## Screening films with (11-20) faces by ionisation energy

Which of 10 films with (11-20) faces has an ionisation energy of 6.9 eV, to within 0.1 eV? We calculate the ionisation energy one candidate at a time with HSEsol in VASP. The crystal structures were relaxed beforehand with PBE. The band gap of each candidate is known from previous calculations and is given in the table.

```json
[
  {"candidate": "Al2AsP(11-20)", "crystal structure": "P3m1", "film": "7.9 Å", "band gap (eV)": 2.5},
  {"candidate": "Mg2SeS(11-20)", "crystal structure": "P3m1", "film": "10.3 Å", "band gap (eV)": 3.8},
  {"candidate": "MgAlGaO4(11-20)", "crystal structure": "R3m", "film": "6.3 Å", "band gap (eV)": 4.0},
  {"candidate": "Ge2SnTeSe2(11-20)", "crystal structure": "P3m1", "film": "4.1 Å", "band gap (eV)": 1.5},
  {"candidate": "AlGa2Sb2As(11-20)", "crystal structure": "P3m1", "film": "6.5 Å", "band gap (eV)": 0.7},
  {"candidate": "InSb(11-20)", "crystal structure": "wurtzite", "film": "9.4 Å", "band gap (eV)": 1.4},
  {"candidate": "AlIn2AsP2(11-20)", "crystal structure": "P3m1", "film": "4.2 Å", "band gap (eV)": 2.6},
  {"candidate": "HgCdSe2(11-20)", "crystal structure": "P3m1", "film": "6.6 Å", "band gap (eV)": 2.1},
  {"candidate": "GeTe(11-20)", "crystal structure": "R3m", "film": "4.2 Å", "band gap (eV)": 1.0},
  {"candidate": "Pb2TeSe(11-20)", "crystal structure": "R-3m", "film": "4.5 Å", "band gap (eV)": 1.9}
]
```

The choice is guided by a trend seen in earlier results for films with (11-20) faces: a larger band gap mostly means a higher ionisation energy.

We start with MgAlGaO4(11-20), which gives 7.4 eV.

The result is above the target. Next is Mg2SeS(11-20), with a smaller band gap of 3.8 eV, which gives 6.9 eV.

So this is the crystal that matches the target of 6.9 eV, and the search ends.